This page records a search for the share of I replaced by Cl that gives KI (rock salt) a mean nearest-neighbour distance of 3.4368 Å, within 0.0200 Å. All runs were made with PBEsol in VASP 6.6.1. Only the settings 0, 25, 50, 75 and 100 % can be used for the runs.

First, 100 % is tried. This gives 3.1236 Å. Too low a value was returned by the first run, made at an extreme setting. This left settings on a single side, of which 50 % was taken next. It gave 3.3522 Å. The linear estimate from the last two runs is about 31 %. At 25 %, the closest setting available, 3.4365 Å is obtained. Since the tolerance is satisfied, the search stops at this point, after three runs.